We wanted to find the strain along [111] under uniaxial stress at which LiTi4CuS8 (F-43m) had a volume per atom of 17.422 Å³, give or take 0.010 Å³. For that we ran GFN1-xTB in tblite 0.8.0. Only the settings -2, -1, 0, +1 and +2 % are admissible for the calculations.

The first run, at 0 %, gave 17.341 Å³.

Since stretching a crystal usually gives it more volume, and our value was too low, we went to +1 % next. It came out at 17.419 Å³.

That fell inside the tolerance, and we were done after two runs.